**Adjustment of pressure to reach a set shear modulus for BeO (wurtzite)**

Calculations with PBEsol in Quantum ESPRESSO were used to find at which pressure the shear modulus of BeO (wurtzite) came to 154.43 GPa, within 0.70 GPa. At no setting other than 0, 5, 10 and 20 GPa was a run possible.

Starting at 20 GPa, the calculation returned 167.30 GPa. At the outermost setting, the first run had returned a value above the target. The search continued on the one remaining side with 10 GPa, which gave 161.46 GPa. A straight line through the last two runs reached the target at about -2.0 GPa. The nearest available setting, 0 GPa, gave 154.14 GPa. This was within the tolerance, and the search ended.

All runs were recorded in the table below, in the order in which they were carried out.

```json
[
  {"pressure (GPa)": 20, "shear modulus (GPa)": 167.30},
  {"pressure (GPa)": 10, "shear modulus (GPa)": 161.46},
  {"pressure (GPa)": 0, "shear modulus (GPa)": 154.14}
]
```